This search looks for a crystal with a band gap of 0.80 eV, within 0.20 eV, among 11 crystals that contain fluorine. The band gap is calculated with PBEsol in Quantum ESPRESSO, one candidate at a time.

Earlier calculations provide the starting data. The table lists the formation energy for each candidate.

| candidate | structure | formation energy (eV/atom) |
|---|---|---|
| BaF2 | fluorite | -3.9322 |
| SrHF | half-Heusler | -2.2765 |
| LiCu2F6 | P321 | -1.7506 |
| InSbOF5 | C2/m | -2.0910 |
| Cs2ClF | R-3m | -2.3274 |
| LiGaF4 | P-43m | -2.6516 |
| NaMgF3 | cubic perovskite | -3.1973 |
| Cu2ClF | P4/mmm | -0.5092 |
| Nb2F | Fmmm | -0.9477 |
| Cs3RbF4 | Pm-3m | -2.6668 |
| MnNiF4 | P4/nbm | -1.8141 |

The choice of candidates is guided by earlier results for crystals that contain fluorine. In these, the band gap is mostly smaller when the formation energy is higher.

The first calculation is for Nb2F. The band gap is 0.00 eV. The target is higher than this result. The next choice is MnNiF4, whose formation energy is lower, at -1.8141 eV/atom. It gives 0.00 eV. The value is too low. InSbOF5 is calculated next, because its formation energy of -2.0910 eV/atom is lower. The result is 0.57 eV. A linear estimate from the last two results points to a formation energy of about -2.2027 eV/atom. The closest remaining candidate is SrHF, with -2.2765 eV/atom. Its result is 4.41 eV. The interval for the wanted formation energy is now bounded by -2.2765 eV/atom and -2.0910 eV/atom. This interval follows from the results so far and the search rule. No untried candidate lies inside it, so the search ends here. In total, four runs were made. The nearest value came from InSbOF5, at 0.57 eV.